At which biaxial strain in its plane does the film height of Zr4Se3S5 (single layer) hit 3.15 Å, within 0.01 Å? We find out by running SevenNet-0 calculations in SevenNet. The settings available for runs are 0, +0.8, +1.6 and +3.2 %, and only those.

Our first run is at 0 %. It comes out at 3.27 Å. Too high at the very first setting, which was already at the edge of the range. So the search can only continue on one side, and +0.8 % is the next stop. It returns 3.24 Å. A straight line through the last two runs reaches the target at about +3.20 %. The nearest available setting is +3.2 %, which gives 3.15 Å. The search ends here, since this is within the tolerance. Total: three runs.